Which biaxial strain in the (001) plane brings the mean nearest-neighbour distance of In8Te3Se3S2 (Pm) to 2.6697 Å, within 0.0010 Å? Calculations with PBE+D3(BJ), done in VASP, settle this. The available settings are -1, 0, +1 and +2 %. No other setting can be run.

The search starts at 0 %. The result is 2.6774 Å. Result so far: too high. From physics, stretching a crystal usually moves its atoms apart. The search therefore continues with −1 %, which gives 2.6694 Å.

The target 2.6697 Å is met within the tolerance. The search ends here. An interpolation between runs gives about −0.96 % for exactly 2.6697 Å.